Aim of this series: the shear strain between [001] and [110] giving Ir (fcc) a phonon-limited resistivity at 300 K of 4.34 μΩ cm within 0.03 μΩ cm, found from runs with PBEsol in the unnamed plane-wave code. We could run the calculations at 0, +2.25, +4.5 and +6.75 %, and at no other settings.

First run at +6.75 %: 5.15 μΩ cm.
The first run had used a setting at one end of the range, and its result was too high. Only settings on one side were left, so +4.5 % came next. It gave 4.66 μΩ cm.
A straight line through the last two runs reached the target at about +3.0 %. The nearest available setting was +2.25 %, which gave 4.40 μΩ cm.
Since the last step had not gone far enough, the next run went further, to 0 %, and gave 4.32 μΩ cm.
The result lay within the tolerance, so the search stopped there.
For exactly 4.34 μΩ cm, interpolation between the runs gave a setting of about +0.56 %.